Goal: a band gap of 0.330 eV (within 0.005 eV) for Sb4Te5Se (Cm), to be reached by adjusting the biaxial strain in the (010) plane. All runs used HSE06 in VASP 6.6.1. Before these runs, the structures had been relaxed using r2SCAN+D3(BJ). The runs were limited to -1, -0.5, 0, +0.5 and +1 %. No other settings were possible.

The first run, at 0 %, gave 0.362 eV. Too high. With only one point the direction was not known, so a second run followed at −0.5 %, giving 0.333 eV. The result lay within the tolerance, so the search stopped there.